For Cs2AgSbCl6 (Fm-3m), the pressure is sought at which the lattice parameter a equals 10.622 Å within a tolerance of 0.030 Å. The lattice parameter a is calculated with PBE using CP2K. Calculations are available only at 0, 2, 4 and 6 GPa.

Starting at 0 GPa, the calculation gives 10.873 Å.

The value obtained so far is too high. Since pressure usually shortens the lattice parameters, the next setting is 2 GPa, which gives 10.627 Å.

With this result inside the tolerance, the search is complete after two runs.